## Screening crystals of space group Amm2 for a set Debye temperature

Among 13 crystals of space group Amm2, we search for one with a Debye temperature of 269.0 K, within 10.0 K, calculating each candidate in turn with SevenNet-0 in SevenNet. Earlier work has calculated the volume per atom for all candidates. The table lists them.

| candidate | volume per atom (Å³) |
|---|---|
| Ti2Pb2SO5 | 15.882 |
| Sr5CaGeSnO2 | 26.270 |
| Li8GePbO8 | 10.725 |
| Ti2TaPd3Si3 | 15.072 |
| ZrHfTi6N8 | 10.282 |
| Li2NbVO6 | 13.800 |
| MnFeNi9Pt | 11.420 |
| Ba2NbInO6 | 15.284 |
| MnNi2Pd3Ge3 | 14.302 |
| Ba2ScTaO6 | 14.516 |
| K2CuAuO4 | 19.357 |
| MgSiSnO5 | 11.565 |
| Ca8BiSb3O2 | 26.282 |

For crystals of space group Amm2, earlier results link the two properties in opposite directions: where the volume per atom is larger, the Debye temperature is mostly lower. That pattern steers the search.

The search starts with Ba2ScTaO6. Its Debye temperature is 432.0 K.

Too high. We turn to K2CuAuO4, whose volume per atom is larger at 19.357 Å³, and obtain 237.8 K.

To raise the value, we try Ba2NbInO6, with a volume per atom of 15.284 Å³, which is smaller. It returns 383.6 K.

Since the value lies above the target, we choose Ti2Pb2SO5 for its larger volume per atom, 15.882 Å³. Its result is 280.9 K.

After four runs, the search ends without a match. The results so far and the rule that guides the search put the volume per atom of the wanted crystal between 15.882 Å³ and 19.357 Å³, yet none of the untried candidates falls in that range. The closest result belongs to Ti2Pb2SO5, at 280.9 K.